Which pressure gives TaGeSnC (P3m1) the volume per atom we want

At what pressure does the volume per atom of TaGeSnC (P3m1) come to 17.876 Å³ (within 0.050 Å³)? To find out, we ran PBEsol calculations in VASP. Runs can only be done at the following settings: 0, 2, 4 and 6 GPa.

The first result, at 2 GPa, is 18.595 Å³.

Given that pressure lowers the volume per atom, and with the last value too high, the search moves on to 4 GPa. That run gives 18.233 Å³.

A straight line through the last two runs reaches the target at about 6.0 GPa. The nearest available setting is 6 GPa, which gives 17.905 Å³.

This is close enough to the target of 17.876 Å³, which ends the search after three runs.